For SiO2 (P6_3/mmc), the question is which share of Si replaced by Ge yields a density of 1.898 g/cm³ within 0.040 g/cm³. Calculations with SevenNet-l3i5, carried out in SevenNet 0.13.0, provide the answer. It should be kept in mind that the calculations were restricted to 0, 25, 50, 75 and 100 %.

The search opens with a run at 25 %, which gives 2.167 g/cm³. This is too high, and a single run does not show which way to go, so a second run is made at 50 %. It gives 2.381 g/cm³. The last step went the wrong way, so the next run is on the other side, at 0 %. It gives 1.923 g/cm³. The value falls within the tolerance, and the search stops here, having used three runs.

The table below lists every run described above, in the order in which it was carried out.

```
share replaced (%)	density (g/cm³)
25	2.167
50	2.381
0	1.923
```